# Finding the pressure that gives Si2GeSn3N8 (Cm) the wanted lattice parameter a

For Si2GeSn3N8 (Cm), we look for the pressure at which the lattice parameter a comes to 10.3009 Å, allowing 0.0070 Å either way. We use r2SCAN in the unnamed code for each calculation. One practical point before we go on: calculations can be done only at 0, 2.5, 5 and 10 GPa.

At 0 GPa, the first calculation gives 10.3680 Å. So far the value is too high. Here some physics helps: pressure usually shortens the lattice parameters. Following that, we try 2.5 GPa and get 10.3320 Å. If we draw a straight line through the last two results, it hits the target at about 4.7 GPa. We run the nearest available setting, 5 GPa, and get 10.2975 Å. This falls within the tolerance, so the search is finished.